### Which biaxial strain in the (10-10) plane gives CdHgS2 (P3m1) the density we want?

In this exercise, we look for the biaxial strain in the (10-10) plane at which CdHgS2 (P3m1) has a density of 6.14 g/cm³, to within 0.01 g/cm³. The calculations use PBEsol in VASP 6.6.1. The available runs cover 0, +0.8, +1.6 and +2.4 %, and no other settings.

The calculation at 0 % comes out at 6.22 g/cm³. The current value is too high. We know that stretching a crystal usually lowers its density. That points to +0.8 % as the next setting, and it gives 6.18 g/cm³. Fitting a straight line through the last two runs gives about +1.60 % for the target. The next run is therefore at +1.6 %, the nearest available setting, and gives 6.14 g/cm³. This lies within the tolerance of the target, so no further runs are needed.